The substitution energy of 12 point defects in crystals that contain indium is to be calculated with PET-OMat-S in UPET, one candidate at a time, until one meets 1.776 eV within 0.100 eV.

The table below gives the change in volume per atom of each candidate, taken from earlier calculations.

\begin{tabular}{lrrr}
\hline
candidate & crystal structure & defect & change in volume (\%) \\
\hline
GaInTe2 & I4/mcm & Cd-doped, cell of 32 atoms & -0.214 \\
In2S3 & R-3c & Se-doped, cell of 40 atoms & 0.678 \\
Ga2InBAs4 & Pm & Sn-doped, cell of 32 atoms & 1.844 \\
InGaZnO4 & R3m & Sn-doped, cell of 28 atoms & 3.309 \\
Mg2InAgS4 & I-42m & Sb-doped, cell of 40 atoms & 1.766 \\
YSc4InN6 & C2/m & Zr-doped, cell of 36 atoms & 0.345 \\
AlGaIn3Sb5 & R3m & Pb-doped, cell of 40 atoms & 0.864 \\
Ga2InBiAs2 & P3m1 & Te-doped, cell of 24 atoms & 0.454 \\
Ga2InN3 & Cmc2\_1 & Mg-doped, cell of 24 atoms & -1.240 \\
Y2ScInN4 & I-4m2 & Ge-doped, cell of 32 atoms & 0.012 \\
Ga2InSb2As & P3m1 & Te-doped, cell of 24 atoms & 0.674 \\
Li2InPd & F-43m & Pb-doped, cell of 32 atoms & 0.715 \\
\hline
\end{tabular}

Previous results for point defects in crystals that contain indium suggest that their substitution energy mostly rises with the change in volume per atom, being higher where the change in volume per atom is larger. This relation guided which candidates were tried.

The first calculation, for Sn-doped Ga2InBAs4, yields 0.686 eV.

With the result too low, the search moves to Sn-doped InGaZnO4, whose change in volume per atom of 3.309 % is larger, and obtains 1.738 eV.

After two runs, Sn-doped InGaZnO4 gives 1.738 eV, which meets the target of 1.776 eV.